In this example we had 11 crystals of two elements and wanted to find one with a net spin moment per atom of 0.91 μB, within 0.05 μB. We calculated the net spin moment per atom with PBE in FLEUR, one candidate at a time. We began by looking up the density of states near the Fermi level of each candidate, which earlier calculations had already provided. These values are collected here.

\begin{tabular}{lr}
\hline
candidate & DOS within 0.2 eV of the Fermi level (states/eV per atom) \\
\hline
FeNi (R-3m) & 0.90 \\
Co5Pd (P-6m2) & 0.95 \\
FePt3 (Cu3Au type) & 1.06 \\
CoMo (R-3m) & 1.24 \\
FePt (WC type) & 0.85 \\
BeCo (CsCl type) & 0.94 \\
Ni3Pt (C2/m) & 1.64 \\
Co2Mo (cubic Laves) & 1.53 \\
Mn3Ga (Fm-3m) & 1.14 \\
CrSb (NiAs type) & 0.56 \\
Ni3Ru (R-3m) & 1.70 \\
\hline
\end{tabular}

We used a trend seen in earlier results for crystals of two elements: those with a higher density of states near the Fermi level mostly had a smaller net spin moment per atom. This guided which candidate we picked.

As the first candidate we took Co5Pd. The result was 1.45 μB.

The result was above the target. We therefore picked CoMo, with a higher density of states near the Fermi level of 1.24 states/eV per atom, and got 0.31 μB.

From a linear estimate through the last two points, the target lay near a density of states near the Fermi level of 1.09 states/eV per atom. The nearest candidate left was FePt3, with 1.06 states/eV per atom. Its result was 1.08 μB.

A straight line through the last two results put the target at a density of states near the Fermi level of about 1.10 states/eV per atom. Of the candidates left, Mn3Ga came nearest (1.14 states/eV per atom), and it gave 0.91 μB.

This crystal met the target of 0.91 μB within the tolerance, so we stopped.